# Which number of layers gives the wanted band gap for HfSeS (P3m1)

I look for the number of layers that gives HfSeS (P3m1) a band gap of 0.62 eV, within 0.02 eV. Method: LDA, run in PySCF. Before computing the values, I relaxed the structures with PBE+D3(BJ). The available settings are 1, 2, 3 and 5 layers, and nothing in between.

I start at 1 layer. It gives 0.71 eV. Since the first run sat at an extreme setting and gave too high a value, only one direction is left to search. The next run used 2 layers. It gave 0.61 eV. This result is within the tolerance, so no further runs are needed.